## Search among tungsten vacancies for a crystal with a prescribed defect formation energy

We sought which of 8 tungsten vacancies has a defect formation energy of 2.48 eV, within 0.06 eV, calculating the defect formation energy one candidate at a time with SevenNet-l3i5 in SevenNet.

From earlier calculations, the maximum shift of a host atom is available for all candidates. These values are listed below.

```
candidate,crystal structure,defect,max. shift of a host atom (Å)
WTeSe,–,"W vacancy, sheet, cell of 35 atoms",0.14
Ta4Ru3W,I4/mmm,"W vacancy, cell of 31 atoms",0.19
WSi2,I4/mmm,"W vacancy, cell of 26 atoms",0.05
TaW3Si7Ge,Cm,"W vacancy (site 1 of 3), cell of 35 atoms",0.08
TaWCN,Pmm2,"W vacancy, cell of 31 atoms",0.16
W2Si3Ge,Pm,"W vacancy (next to 1 Ge and 9 Si), cell of 23 atoms",0.11
CrW2MoN4,Cm,"W vacancy (site 2 of 2), cell of 23 atoms",0.73
Ti4Al2WC3,R3m,"W vacancy, cell of 39 atoms",0.08
```

Since earlier results for tungsten vacancies show that a larger maximum shift of a host atom mostly goes with a lower defect formation energy, the candidates are chosen with this in mind.

We began with the W vacancy in W2Si3Ge, whose defect formation energy comes out as 2.94 eV. With the result above the target, we turned to the W vacancy in Ta4Ru3W, whose maximum shift of a host atom of 0.19 Å is larger, and found 1.36 eV. A linear estimate from the last two results places the target near a maximum shift of a host atom of 0.13 Å. The closest remaining candidate is the W vacancy in WTeSe, with 0.14 Å. It gives 1.47 eV. The search therefore concludes without finding a suitable crystal. According to the guiding rule and the values obtained so far, the maximum shift of a host atom of the wanted crystal should lie between 0.11 Å and 0.14 Å, but every untried candidate lies outside this window. The nearest value, 2.94 eV, was found for the W vacancy in W2Si3Ge.